Search log for Cd3SeS2 (Cm): which share of S replaced by Te gives a density of 5.58 g/cm³, with a tolerance of 0.02 g/cm³? Each point is an r2SCAN calculation in the unnamed code. Runs can be done at 0, 25, 50, 75 and 100 % only.

Run 1, at 0 %, comes out at 5.01 g/cm³. Since the opening run already used the extreme setting and fell short, the search can only move one way from here. Running 25 % next: 5.21 g/cm³. The target should fall at about 71 %, going by a straight line through the last two runs. 75 % is the nearest available choice and gives 5.52 g/cm³. That step went the right way but not far enough, so the next run goes further, to 100 %. It gives 5.62 g/cm³. Search ends without a match. The target of 5.58 g/cm³ lies between the results for 75 % and 100 %, which are neighbouring settings, but neither is within tolerance. Closest is 100 % at 5.62 g/cm³. A straight line between the two results reaches the target at about 90 %.